### Screening of crystals that contain calcium for a chosen value of the formation energy

Which of 10 crystals that contain calcium reaches a formation energy of -2.36 eV/atom within 0.09 eV/atom? I address this with PBEsol calculations in ABINIT 10.8.3, one candidate after another.

For each candidate, earlier calculations provide the volume per atom, which I list below.

\begin{tabular}{lrr}
\hline
candidate & structure & volume per atom (Å³) \\
\hline
CaTi2SnO6 & Fm-3m & 11.591 \\
CaTiO3 & cubic perovskite & 11.309 \\
SrCaHfGeO6 & F-43m & 11.973 \\
CaIn2Te4 & I-4 & 34.726 \\
CaMoO4 & I4\_1/a & 12.733 \\
Sr2CaBi2 & P-3m1 & 37.414 \\
Ca2SO & Pmma & 17.808 \\
CaSi2 & R-3m & 21.247 \\
CaNiBN & P4/nmm & 11.449 \\
CaZnO2 & C2/m & 11.644 \\
\hline
\end{tabular}

Since earlier results for crystals that contain calcium mostly pair a larger volume per atom with a higher formation energy, I use the volume per atom to pick which candidate to try. The first candidate is CaTiO3, for which I obtain -3.20 eV/atom. The result falls short of the target. I therefore choose Ca2SO, whose volume per atom is larger at 17.808 Å³, and obtain -2.34 eV/atom. I therefore take this crystal as the one I was looking for, since its result meets the target within the tolerance. In total I made two runs.